The search covers 11 crystals that contain indium, of which one with a Debye temperature of 525 K, to within 9 K, is required. Each candidate is calculated individually with PET-OMAD-S in UPET 0.3.1.

Earlier calculations provide the mean nearest-neighbour distance for every candidate, as given in the following table.

| candidate | mean nearest-neighbour distance (Å) |
|---|---|
| In2BBi2P (I-4m2) | 2.4957 |
| Ga2In3As3P2 (R3m) | 2.4854 |
| Ga4InN5 (R3m) | 1.9575 |
| Al3InP4 (P-43m) | 2.3951 |
| In4SbP3 (P-43m) | 2.5951 |
| AlIn2Sb3 (P3m1) | 2.7395 |
| In4Sb2AsP (P-42m) | 2.6518 |
| GaInPt (half-Heusler) | 2.6733 |
| GaIn4BP6 (Cm) | 2.3257 |
| InAuPdSb (P3m1) | 2.7398 |
| Lu3InPt3Sn2 (Amm2) | 2.8145 |

The choice is guided by a trend in earlier results for crystals that contain indium: those with a larger mean nearest-neighbour distance mostly show a lower Debye temperature.

The first calculation, for GaInPt, gives a Debye temperature of 177 K.

This result is too low, so a crystal with a smaller mean nearest-neighbour distance is taken next: GaIn4BP6, with a mean nearest-neighbour distance of 2.3257 Å. It gives 337 K.

Since the value falls short of the target, the next candidate should have a smaller mean nearest-neighbour distance. The choice falls on Ga4InN5 (1.9575 Å), which gives 528 K.

Accordingly, this is the crystal that was looked for, and no further candidates need be examined.